Among 11 crystals that contain antimony, you look for a volume per atom of 23.4 Å³, with a tolerance of 0.5 Å³. The calculations run one by one in the unnamed code with r2SCAN. Here is the known mean atomic mass of each candidate.

| candidate | mean atomic mass (u) |
|---|---|
| InSb (wurtzite) | 118.3 |
| RbMgSbO3 (Cm) | 46.6 |
| Si2Sb (antifluorite) | 59.3 |
| Ga4Sb3P (P3m1) | 84.4 |
| Ga4SbP3 (Pmm2) | 61.7 |
| SbP (rock salt) | 76.4 |
| Ga3Sb2P (P3m1) | 80.6 |
| GaSb (zinc blende) | 95.7 |
| Ba2BiSb2 (Immm) | 145.4 |
| InSb (P6_3/mmc) | 118.3 |
| TlSbO2 (I4_1/amd) | 89.5 |

We pick candidates with a simple rule that holds for crystals that contain antimony: a higher mean atomic mass usually comes with a larger volume per atom. RbMgSbO3 comes first, with a volume per atom of 22.2 Å³. Since the value falls short of the target, Si2Sb comes next, with a higher mean atomic mass of 59.3 u. It gives 23.6 Å³. That matches the target of 23.4 Å³, and the search ends after two runs.